The aim is to find the pressure at which the Grüneisen parameter of InTe (rock salt) reaches 1.947, within 0.020. This is determined by calculations with PBEsol in VASP 6.6.1. The admissible settings for a run are limited to 0, 1.5, 3 and 6 GPa.

The initial run is made at 0 GPa and gives 2.044.

At the limit of the range the value obtained was higher than required. The search therefore moves inward to 1.5 GPa, for which the calculation gives 1.939.

This result lies within the tolerance, and the search ended.